Using r2SCAN in VASP 6.6.1, we calculate the density of NaMoSO (R3m) at several values of the biaxial strain in the (0001) plane until it reaches 5.029 g/cm³, within 0.009 g/cm³. Calculations are available only at -1, 0, +1 and +2 %, so the answer has to be chosen from among these settings.

At -1 %, the first run gives a value of 5.155 g/cm³. As the value we have is too high, we use the fact that stretching a crystal usually lowers its density to decide where to go next. This points to 0 %, for which the calculation gives 5.089 g/cm³.

Drawing a straight line through the last two results, we expect the target near +0.9 %. We therefore run at +1 %, the closest available setting, and obtain 5.025 g/cm³. That is close enough to the target, and the search is complete after three runs.